This entry records a search among 14 crystals that contain indium for a minimum direct gap of 0.8 eV, within 0.1 eV. I run r2SCAN in GPAW for one candidate at a time.

Below is the mean nearest-neighbour distance of each candidate, taken from earlier calculations.

| candidate | structure | mean nearest-neighbour distance (Å) |
|---|---|---|
| GaInCdSe4 | I-4 | 2.49 |
| Al3InAs2P2 | Pmm2 | 2.43 |
| Ba2In2O5 | Ima2 | 2.22 |
| AlInP2 | R3m | 2.41 |
| ScAl2InN4 | P2/m | 2.11 |
| ZnAlInTe2S2 | C2 | 2.42 |
| LiInSe2 | P3m1 | 2.53 |
| Ga2In2AsP3 | Pm | 2.44 |
| Sc2InN3 | I4/mmm | 2.23 |
| ScInO3 | P3m1 | 2.11 |
| Sc2AlInN4 | I-4m2 | 2.14 |
| AlGaIn2As4 | P-42m | 2.51 |
| AlIn2P2N | Imm2 | 2.28 |
| LiIn3As2Se2 | P-4m2 | 2.60 |

I rely on a trend seen in earlier results for crystals that contain indium: those with a larger mean nearest-neighbour distance mostly have a smaller minimum direct gap.

Starting with Al3InAs2P2, I obtain a minimum direct gap of 1.7 eV. Too high, so I move to a larger mean nearest-neighbour distance and pick LiIn3As2Se2 (2.60 Å). The result is 0.8 eV. This is the crystal I was looking for.